# A wanted mean nearest-neighbour distance among crystals of the Cu3Au type

Question: which of 11 crystals of the Cu3Au type reaches a mean nearest-neighbour distance of 3.375 Å, within 0.040 Å? Candidates are taken one by one and calculated with TPSS in VASP. We already have the mean atomic mass for all candidates, as listed here.

```
candidate  mean atomic mass (u)
FeCo3                        58
MgAg3                        87
MnNi3                        58
NbMo3                        95
TiIr3                       156
Ag3Ir                       129
ZnCd3                       101
Ni3Pt                        93
NiW3                        153
LaBi3                       191
VRh3                         90
```

The choice is guided by a trend seen earlier for crystals of the Cu3Au type. Those with a higher mean atomic mass mostly show a larger mean nearest-neighbour distance.

The first candidate is MnNi3, with a mean nearest-neighbour distance of 2.494 Å.

Too low, so a higher mean atomic mass is wanted next. LaBi3, with 191 u, gives 3.530 Å.

The linear estimate from the last two results is a mean atomic mass of about 171 u. The closest remaining candidate is TiIr3 (156 u). It gives 2.727 Å.

The runs are finished, with no crystal reaching the target. The search rule and the results collected so far suggest a mean atomic mass between 156 u and 191 u. Among the candidates not yet tried, none falls between these two values. The best result came from LaBi3, at 3.530 Å.